The question is at which biaxial strain in the (10-10) plane the volume per atom of Ta3AlC2 (P6_3/mmc) reaches 13.561 Å³, to within 0.050 Å³. Calculations with the unnamed code at the PBE level are used to answer it. Calculations are, however, available only at -2.4, -1.2, 0, +1.2 and +2.4 %, so the answer must be drawn from these settings alone.

The calculation at 0 % returns 13.364 Å³.

Because stretching a crystal usually gives it more volume, a value that is too low indicates which side of the range to explore. The next run, at +1.2 %, yields 13.595 Å³.

This falls within the tolerance, and the search concludes after two runs.